Selecting from films that contain lithium by electron affinity

Sought: a crystal among 8 films that contain lithium with an electron affinity of 7.121 eV, to within 0.090 eV. Calculations use PBE in CP2K 2026.2, one candidate after another. The structures used here had earlier been relaxed with PBEsol. Earlier calculations give the band gap of each candidate, as listed below.

| candidate | crystal structure | film | band gap (eV) |
|---|---|---|---|
| LiBiO3(11-20) | R-3c | 8.1 Å | 0.1 |
| Li3Bi(0001) | P6_3/mmc | 16.9 Å | 0.6 |
| LiInO2(100) | I4_1/amd | 4.3 Å | 1.9 |
| Li2ScInO4(100) | I-4m2 | 4.2 Å | 2.5 |
| CaLi4MgSi2(11-20) | R3m | 6.7 Å | 0.2 |
| LiScTe4(001) | P2_1/c | 10.4 Å | 0.5 |
| LiBr(10-10) | wurtzite | 7.2 Å | 5.0 |
| LiAsSe2(110) | C2/m | 16.2 Å | 0.3 |

Earlier results for films that contain lithium show that those with a larger band gap mostly have a smaller electron affinity, and this guides the choice. Calculated first, LiScTe4(001) gives an electron affinity of 4.352 eV. That lies below the target. Choosing a smaller band gap leads to LiBiO3(11-20), at 0.1 eV, which gives 7.153 eV. This crystal meets the target within the tolerance, which ends the search.